# Share of In replaced by Al as a control on the Debye temperature of InAs (zinc blende)

This exercise finds the share of In replaced by Al giving InAs (zinc blende) a Debye temperature of 358.14 K, within 10.00 K. All runs are PBEsol calculations in VASP 6.6.1. Only the settings 0, 25, 50, 75 and 100 % are available for runs.

The search begins at 100 %, with a result of 381.27 K. The first result, taken at an end of the range, was too high. This leaves only one direction open. Running with 50 % gives 292.36 K. The results at 50 % and 100 % lie on either side of the target. The run at 75 %, between them, yields 331.45 K. The target of 358.14 K falls between the results for 75 % and 100 %. These are neighbouring settings, and no setting between them is available. Neither result is close enough. The nearest is 100 %, with 381.27 K, and a straight line between the two results reaches the target at roughly 88 %.

For reference, the runs described so far appear below in the order they were made.

```
share replaced (%)	elastic Debye temperature (K)
100	381.27
50	292.36
75	331.45
```